**Screening crystals of space group Pmmm that contain lead for a target Young's modulus**

Calculations with PET-OMat-S in UPET are used to identify which of 12 crystals of space group Pmmm that contain lead has a Young's modulus of 132.6 GPa, within 4.0 GPa. The candidates are treated one at a time.

Values of the volume per atom, known from earlier calculations, are tabulated below for all candidates.

```
candidate     volume per atom (Å³)
Pb4TeSe2S                   30.622
Na2In3SnPb2                 27.738
CsPbI2Cl                    45.747
Na2In3Sn2Pb                 27.256
V2GePb                      17.402
Cs2SnPbI3Cl3                44.301
Cs2Pb2I3Br3                 47.925
La2Sn5Pb                    28.422
SnPb3TeSe2S                 30.030
LiLaPbP2                    22.245
HgPt10Si2Pb                 16.638
Sn2Pb2TeS3                  28.228
```

Earlier results for crystals of space group Pmmm that contain lead show that those with a larger volume per atom mostly have a lower Young's modulus. This guides the choice of candidates.

For Cs2Pb2I3Br3, the first candidate, the calculated Young's modulus is 18.6 GPa. The result lies below the target. Moving to a smaller volume per atom, the next candidate is HgPt10Si2Pb, at 16.638 Å³, and it gives 129.9 GPa. The target is reached with HgPt10Si2Pb, whose calculated value is 129.9 GPa, after two runs.